**Solution: a crystal among crystals of space group Immm that contain nitrogen with a set density**

Which of 13 crystals of space group Immm that contain nitrogen has a density of 12.095 g/cm³, within 0.300 g/cm³? The density is calculated with PBE in the unnamed plane-wave code, one candidate at a time.

The mean atomic mass of every candidate is already known and is listed below.

```
candidate  mean atomic mass (u)
Hf2MoN3                    82.5
Sc2AlN3                    26.5
Sc2InN3                    41.1
Ti2MoN3                    39.0
Sc3Al2N5                   25.9
YSc2N3                     36.8
Y2AlN3                     41.1
YSc2In2N5                  47.8
YGa2N3                     45.1
W2MoN3                     84.3
Cr2MoN3                    40.3
Zr2MoN3                    53.4
TiNb2N3                    45.9
```

For crystals of space group Immm that contain nitrogen, earlier results show that mean atomic mass and density mostly rise together: a higher mean atomic mass usually means a higher density. The choice follows from this.

We begin with YGa2N3. Its density comes out as 6.456 g/cm³.

The value falls short of the target, which points to a crystal with a higher mean atomic mass. W2MoN3 has 84.3 u, and its calculation gives 13.670 g/cm³.

The linear estimate from the last two results is a mean atomic mass of about 75.7 u. Of the crystals left, Hf2MoN3, at 82.5 u, is nearest, and it gives 12.145 g/cm³.

Its value matches the target of 12.095 g/cm³ within the tolerance, and the search stops after three runs.